We're looking among 13 crystals that contain tellurium for one with a density of 5.077 g/cm³, give or take 0.100 g/cm³. Each candidate is calculated with SCAN in VASP, one after the other.

Here's the mean atomic mass of each candidate, known before we start.

```
candidate     structure  mean atomic mass (u)
GaAgTe2           I-42d                 108.2
Al2TeS           P4/mmm                  53.4
AlAgTeSe     I2_12_12_1                  85.4
Al2CuAgTe4        I-42m                  92.0
PbTe          rock salt                 167.4
NaGaTe2           I-42d                  87.0
AlGaCuAgTe4         I-4                  97.3
Sr4Te3S           Pm-3m                  95.7
Sn2TeS           P4/mmm                  99.3
Hg2TeS            P-4m2                 140.2
Mg2PbTe2Se         Imm2                  98.3
Mg2TeS             P3m1                  52.1
Cd2TeSe           P-4m2                 107.8
```

Earlier results for crystals that contain tellurium show that those with a higher mean atomic mass mostly have a higher density. That gives us a way to choose the next candidate. The first candidate is Sr4Te3S, which gives 4.494 g/cm³. Since that's too low, we look for a higher mean atomic mass. For GaAgTe2 the mean atomic mass is 108.2 u, and the result is 5.957 g/cm³. A straight line through the last two results puts the target at a mean atomic mass of about 100.7 u. Of the crystals left, Sn2TeS comes nearest with 99.3 u, and it gives 5.803 g/cm³. The value is above the target, so we move to AlGaCuAgTe4, with its lower mean atomic mass of 97.3 u. It gives 5.671 g/cm³. We've now done four runs, and it's worth stepping back. The pattern in the results, together with the search rule, points to a mean atomic mass between 95.7 u and 97.3 u. When we check the candidates we haven't run yet, none of them has a value there. So we stop here without a match, and the closest result remains 4.494 g/cm³ for Sr4Te3S.